For CsZn4P3 (P4/mmm), the mean nearest-neighbour distance depends on strain along [001] under uniaxial stress. The aim is a value of 2.5890 Å, within 0.0006 Å. The calculations are done with r2SCAN in VASP. The settings at which a calculation may be performed are restricted to -1.2, 0, +1.2 and +2.4 %.

At 0 %, the first run yields 2.5808 Å.

So far the result was too low. It is known that stretching a crystal usually moves its atoms apart. That pointed to +2.4 % as the next setting. The run gave 2.5888 Å.

The value is close enough to the target. No further runs are needed.